This section searches 8 films that contain strontium for an electron affinity of 1.1 eV, with a tolerance of 0.1 eV. The calculations use SCAN in VASP and proceed candidate by candidate. Before these calculations, the structures were relaxed with r2SCAN.

The band gap of each candidate has been calculated before. The table that follows reports these results.

```
candidate       crystal structure    film  band gap (eV)
Sr2TaGaO6(100)               I4/m  11.1 Å          3.691
SrTe(001)               rock salt  13.4 Å          2.269
SrS(110)                rock salt   4.2 Å          3.159
SrAlSnH(11-20)               P3m1   8.9 Å          0.516
Sr3As4(010)                  Fdd2  13.3 Å          0.848
Sr2TiSnO6(100)               I4/m  11.2 Å          3.067
SrCl2(110)               fluorite  22.0 Å          5.326
SrCaOsH6(110)               F-43m  10.4 Å          2.283
```

Among films that contain strontium, a larger band gap has in earlier results mostly gone together with a smaller electron affinity. The search draws on this tendency.

The search starts with Sr2TaGaO6(100). The result is 2.4 eV. Since the value is too high, the next candidate should have a larger band gap. For SrCl2(110) (5.326 eV), the result is 1.1 eV. The tolerance is satisfied. The search ends with this crystal.